### Which of the films that contain hafnium meets a set ionisation energy

Among 10 films that contain hafnium, we look for an ionisation energy of 8.000 eV within 0.200 eV. Candidates are run one after another with HSE06 in VASP. Before these calculations, the crystal structures were relaxed with PBE.

Below, each candidate is listed with its band gap from earlier calculations.

| candidate | crystal structure | film | band gap (eV) |
|---|---|---|---|
| HfSi2O6(001) | – | 8 Å, Hf at the surface | 2.15 |
| HfPbS3(010) | Pnma | 7.6 Å | 2.72 |
| HfAl2PbO6(11-20) | P-3m1 | 7.0 Å | 2.86 |
| HfC(110) | zinc blende | 7.1 Å | 0.98 |
| HfSiO4(10-10) | P6_3mc | 5.1 Å | 6.07 |
| HfSiSe(100) | P4/nmm | 3.6 Å | 0.46 |
| Zr3Hf2O10(100) | – | 9 Å, Hf at the surface | 4.49 |
| HfSiTe4(110) | Cmc2_1 | 11.4 Å | 0.92 |
| HfTiO4(010) | P2_1/m | 7.3 Å | 5.04 |
| ZrHfO4(100) | I-4m2 | 6.0 Å | 5.23 |

Guiding the search is a trend seen earlier in films that contain hafnium, whose members with a larger band gap mostly show a higher ionisation energy.

1. The first candidate is HfSiSe(100), with an ionisation energy of 5.095 eV.
2. The value lies below the target. Next is Zr3Hf2O10(100), whose band gap of 4.49 eV is larger, and it gives 6.136 eV.
3. Below target, so we choose a larger band gap. HfSiO4(10-10) (6.07 eV) gives 8.773 eV.
4. The linear estimate from the last two results is a band gap of about 5.61 eV. ZrHfO4(100), with 5.23 eV, is nearest among those left and gives 7.549 eV.

The search ends without a match. Going by the results so far and the rule that guided the search, the wanted crystal should have a band gap between 5.23 eV and 6.07 eV, but none of the untried candidates falls in that range. The closest result came from ZrHfO4(100), at 7.549 eV.